In this example we ask at which strain along [001] under uniaxial stress the minimum direct gap of SiGeO4 (Cmmm) reaches 5.182 eV, within 0.030 eV. We answer the question with calculations using HSE06@PBE in GPAW 26.7.0. These calculations start from crystal structures that had been relaxed with PBEsol. The calculations can be carried out only at the following settings: -2.4, -1.2, 0, +1.2 and +2.4 %.

To begin with, we try 0 %, and the result is 5.043 eV.

So far the result is too low. To find out which direction raises it, we try +2.4 % and obtain 4.773 eV.

The last two runs define a straight line, which crosses the target at approximately -1.2 %. At the nearest available setting, -1.2 %, we obtain 5.179 eV.

Since this value is close enough to the target of 5.182 eV, the search is complete. It took three runs.